## Finding the biaxial strain in the (10-10) plane that gives Pb2SeS (R-3m) its wanted density

This search targets a density of 7.549 g/cm³, within 0.020 g/cm³, for Pb2SeS (R-3m). The variable is the biaxial strain in the (10-10) plane, and PBE calculations in VASP supply each value. Runs are available at -1.2, 0, +1.2 and +2.4 % and at no other settings.

A first run at 0 % returns 7.644 g/cm³.
The value so far is too high. Since stretching a crystal usually lowers its density, the search moves to +1.2 %, which gives 7.540 g/cm³.
This is within the tolerance of the target value, so the search ends.